Finding the strain along [010] under uniaxial stress that gives MnFe4Ni3Pt2 (Pm) the wanted uniaxial stress

The question is at which strain along [010] under uniaxial stress the uniaxial stress of MnFe4Ni3Pt2 (Pm) reaches 1.87 GPa, within 0.20 GPa. I answered it with MACE-MPA-0 calculations in MACE 0.3.16. Only -1, -0.5, +0.5 and +1 % are available as settings for the runs, so intermediate values can't be checked directly.

The first run, at -0.5 %, gives -1.10 GPa. The current value is too low, and more stretching needs more tensile stress. That makes +0.5 % the sensible next step. It gave 1.03 GPa.

The linear estimate from the last two runs is about +0.89 %. I used the nearest available setting, +1 %, and got 2.00 GPa. This one is inside the tolerance, which ends the search.